### Screening crystals that contain indium for a target effective hole mass

Which of 16 crystals that contain indium has an effective hole mass of 0.51 mₑ, within 0.03 mₑ? The effective hole mass is calculated with r2SCAN+rVV10 in the unnamed code, one candidate at a time. Earlier calculations give the minimum direct gap of each candidate, as listed in the table below.

| candidate | minimum direct gap (eV) |
|---|---|
| In5As3P2 (R3m) | 0.4 |
| Ga5InN6 (P3m1) | 1.2 |
| AlIn3O6 (R3) | 2.6 |
| In6SbAs2P3 (P31m) | 0.3 |
| Sc4InN5 (Immm) | 1.2 |
| In8TeSe6S (P3m1) | 0.7 |
| GaInSeS (P-6m2) | 1.2 |
| GaInSeS2 (Cmc2_1) | 2.1 |
| AlGa4In3P8 (Pm) | 1.6 |
| In4SbAsP2 (I-42m) | 0.4 |
| YScInN3 (I4mm) | 1.0 |
| Ca2TaInO6 (P4/mmm) | 3.3 |
| GaInSe2 (P6_3mc) | 0.9 |
| Y3GaInN5 (R3m) | 1.9 |
| InF (rock salt) | 1.0 |
| InS (C2/m) | 1.9 |

In crystals that contain indium, as earlier results show, the effective hole mass is mostly larger where the minimum direct gap is larger. This points to which candidate to take. Our first choice is In4SbAsP2, and its effective hole mass is 0.08 mₑ. To bring the value up, we pick a crystal whose minimum direct gap is larger: YScInN3, at 1.0 eV. The result is 0.40 mₑ. This is too low, so the next candidate should have a larger minimum direct gap: Sc4InN5, with 1.2 eV. It gives 0.49 mₑ. Since this result lies within the tolerance, this crystal is the one sought.